Which pressure brings CoPtO2 (R-3m) to the target lattice parameter a?

Using r2SCAN in VASP 6.6.1, we look for the pressure at which CoPtO2 (R-3m) has a lattice parameter a of 2.7918 Å, give or take 0.0040 Å. Calculations are only available at the following settings: 0, 5, 10 and 15 GPa.

Our first run is at 0 GPa and gives 2.8249 Å. So far the result is too high. We know that pressure usually shortens the lattice parameters, and that points the search toward 5 GPa. The run with 5 GPa gave 2.8034 Å. The linear estimate from the last two runs is about 7.7 GPa. The nearest setting we can use is 10 GPa, and it gives 2.7836 Å. The search ends without a match. Results for 5 GPa and 10 GPa, two neighbouring settings, fall on either side of 2.7918 Å, and neither is close enough. The nearest is 10 GPa, which gave 2.7836 Å. Interpolating linearly between them gives about 7.9 GPa for the target.